## Identification of a crystal of prescribed Young's modulus among crystals with the antifluorite structure

The question is which of 11 crystals with the antifluorite structure has a Young's modulus of 46 GPa, within 5 GPa. Candidates were calculated one after another with PBE using VASP. Values of the volume per atom, obtained in earlier calculations, are available for all candidates and are listed below.

```
candidate	volume per atom (Å³)
Mg2Si	21.44
Mg2Pt	20.63
Ta2Si	18.42
Al2Pd	17.50
Ir2Sb	18.63
K2Se	38.82
Al2Cu	16.14
Na2Se	26.64
Li2Se	18.04
In2Pt	22.65
Be2C	6.77
```

The selection was guided by earlier results for crystals with the antifluorite structure, in which a larger volume per atom is mostly accompanied by a lower Young's modulus. The search was begun with K2Se, for which 22 GPa was obtained. As the value fell short of the target, Na2Se, whose volume per atom is smaller at 26.64 Å³, was calculated next and gave 37 GPa. According to a linear estimate, a volume per atom of about 19.33 Å³ is required. The nearest candidate left is Ir2Sb, at 18.63 Å³, which gave 170 GPa. A straight line through the last two results indicates a volume per atom near 26.10 Å³. Among those left, In2Pt (22.65 Å³) is nearest and gave 75 GPa. The search for a crystal with a target of 46 GPa ended without success. It was inferred from the results and from the guiding rule that the volume per atom of such a crystal should lie between 22.65 Å³ and 26.64 Å³. No untried candidate was available in this range, and the closest result recorded was Na2Se's, at 37 GPa.